Candidates: 10 crystals that contain sodium. Target minimum direct gap: 7.750 eV, within 0.200 eV. Method: HSE06@PBE in GPAW, one candidate at a time. All crystal structures come from an earlier relaxation with PBEsol. Each candidate's mean atomic mass is listed below. No calculation is needed for it.

```
candidate          mean atomic mass (u)
Rb2NaInF6 (Fm-3m)                 42.27
NaGaO2 (P6_3/mmc)                 31.18
Na4SnS4 (P-42_1c)                 37.66
NaBF4 (Cmcm)                      18.30
Na3SbO3 (I-43m)                   34.10
NaLi2H3 (P-3m1)                    6.65
NaCl (rock salt)                  29.22
Na2PdH4 (I4/mmm)                  22.35
NaLuO2 (R-3m)                     57.49
NaBH4 (Cmcm)                       6.31
```

For crystals that contain sodium, mean atomic mass and minimum direct gap tend to move in opposite directions. Earlier results show a higher mean atomic mass mostly paired with a smaller minimum direct gap. This steers the choice. The opening candidate, NaLi2H3, yields 4.863 eV. Too low. NaBH4, with a lower mean atomic mass of 6.31 u, comes next. It yields 7.849 eV. This is the crystal that was looked for. The search took two runs.